Among 10 crystals that contain tin, find one with a Fermi velocity of 2.95 ×10⁵ m/s to within 0.40 ×10⁵ m/s. Each candidate needs its own PBE calculation in VASP 6.6.1.

Each candidate's mean nearest-neighbour distance is already known from earlier work. Here they are.

```
candidate             mean nearest-neighbour distance (Å)
Ag3Sn (Cu3Au type)                                 3.0161
NiAu2Sn (F-43m)                                    2.8282
AgSnSe2 (R-3m)                                     2.8527
Ga3Sn (Cm)                                         2.6023
InCuAuSn (P3m1)                                    2.7099
AuSn3 (Cu3Au type)                                 3.2841
EuSnN2 (P3m1)                                      2.1718
HfSiSnC (Pmm2)                                     2.1811
TiSiSnC (P3m1)                                     2.1051
Ag2Sn (antifluorite)                               2.8340
```

We use a rule from earlier results for crystals that contain tin. A larger mean nearest-neighbour distance usually comes with a higher Fermi velocity. This guides the choice.

AuSn3 comes first. Its Fermi velocity is 8.66 ×10⁵ m/s. Too high. The next candidate should have a smaller mean nearest-neighbour distance. We take InCuAuSn (2.7099 Å), which gives 10.17 ×10⁵ m/s. The result for InCuAuSn moved away from the target, against the rule of thumb. So the mean nearest-neighbour distance is not all that counts. We carry on. A smaller mean nearest-neighbour distance should bring the value down. So we try TiSiSnC, at 2.1051 Å. The result is 1.88 ×10⁵ m/s. The last two results, joined by a straight line, point to a mean nearest-neighbour distance of roughly 2.1832 Å. Next: HfSiSnC (2.1811 Å), result 3.20 ×10⁵ m/s. The search ends here. This crystal is the one.